# Selection of a crystal by maximum zone-centre phonon frequency without LO shift from crystals of three elements

Which of 10 crystals of three elements has a maximum zone-centre phonon frequency without LO shift of 115 cm⁻¹, within 20 cm⁻¹? We calculated the maximum zone-centre phonon frequency without LO shift with PBE in Quantum ESPRESSO, one candidate at a time.

Earlier calculations provide the volume per atom for all candidates, as summarised below.

```
candidate	volume per atom (Å³)
Al3As2P (Imm2)	22.61
BaMnO3 (P6_3/mmc)	14.11
CuAgO (Cmme)	15.73
Cs2IF (R-3m)	41.71
Cd2TeSe (R3m)	33.04
NaAu3Se2 (P-3m1)	28.01
La2SO2 (P-3m1)	19.99
AlGaO3 (R3c)	9.40
Cd2SeS (P3m1)	27.98
LuTaO4 (P-4m2)	11.18
```

Earlier results for crystals of three elements show that those with a larger volume per atom mostly have a lower maximum zone-centre phonon frequency without LO shift. This trend was used to guide the choice among the candidates.

1. The calculation for AlGaO3, taken first, gives 685 cm⁻¹.
2. To lower the result, we selected a crystal with a larger volume per atom: Cd2TeSe, at 33.04 Å³. Its calculation yields 164 cm⁻¹.
3. The value lies above the target. The next candidate, Cs2IF, has a larger volume per atom of 41.71 Å³ and gives 128 cm⁻¹.

The result lies within the tolerance, and this crystal is therefore the one sought.